For AlIn2SbAs2 (P3m1), the task is to find the pressure at which the minimum optical phonon frequency comes to 33.2 cm⁻¹, give or take 0.4 cm⁻¹. The runs were done with SevenNet-0 in SevenNet. Keep in mind that we can only run the calculations at 0, 2, 4 and 6 GPa, so the answer has to be one of those settings.

At 0 GPa, the starting point, the result is 34.9 cm⁻¹.

Starting at an extreme setting has a useful consequence here: the value was too high, so every remaining candidate lies on the same side. The next run used 2 GPa and returned 33.4 cm⁻¹.

That is close enough: 2 GPa gives 33.4 cm⁻¹, and the target of 33.2 cm⁻¹ is met after two runs.